**Selecting from crystals that contain zirconium by minimum direct gap**

Find which of 14 crystals that contain zirconium has a minimum direct gap within 0.1 eV of 1.8 eV. Each candidate is calculated in turn, using r2SCAN in VASP 6.6.1. The geometries used here come from relaxations with r2SCAN+D3(BJ). Each candidate's mean atomic mass is already available and is listed here.

```
candidate,mean atomic mass (u)
ZrSn2SeS5 (P3m1),63.10
ZrS2 (CdI2 type),51.78
ZrTiSe2S2 (P3m1),60.19
ZrHf2Se2S4 (C2/m),81.60
ZrNCl (R-3m),46.89
ZrSnS4 (P2/m),56.36
ZrSnSe2S2 (P3m1),72.00
ZrSe2 (R3m),83.06
ZrSe2 (CdI2 type),83.06
ZrSeS (P3m1),67.42
ZrS2 (R-3m),51.78
ZrHf4Se10 (C2/m),106.33
ZrHfSe2S2 (P3m1),81.96
Zr2HfTiSe8 (P2/m),86.71
```

Earlier results suggest that, for crystals that contain zirconium, a higher mean atomic mass usually comes with a smaller minimum direct gap, so we choose accordingly.

First, ZrSn2SeS5: 1.5 eV. Too low. We therefore take ZrS2 (CdI2 type), whose mean atomic mass is lower (51.78 u), and obtain 1.8 eV. This is the crystal we were looking for, so the search ends here.